The question is which of 10 crystals of three elements has a minimum direct gap of 1.18 eV, within 0.07 eV. Candidates were calculated one after another with PBEsol+D3 using GPAW 26.7.0. Relaxation of the crystal structures had been carried out with r2SCAN before these calculations.

The following table gives the known mean atomic mass of every candidate.

```
candidate  structure  mean atomic mass (u)
Mg3CdO4        P-4m2                 31.17
SrGa2Se4        Cccm                 77.56
GaAlAs2          R3m                 61.64
Mg5Te3Se2       C2/m                 66.23
MgZnSe2          R3m                 61.91
Zn3BeS4         P3m1                 41.67
LiMgSb        P6_3mc                 51.00
LiBeSb        P6_3mc                 45.90
MgSiO3           R-3                 20.08
ZnCd5Te6        P31m                116.09
```

For crystals of three elements, earlier results indicate that the minimum direct gap is mostly smaller where the mean atomic mass is higher. This was taken into account when the candidates were chosen. The first candidate is GaAlAs2, whose minimum direct gap was calculated as 0.86 eV. Too low a result led to the choice of a crystal with a lower mean atomic mass, namely LiMgSb (51.00 u), which yielded 1.20 eV. Since the result corresponds to the target of 1.18 eV, this crystal was taken as the one sought.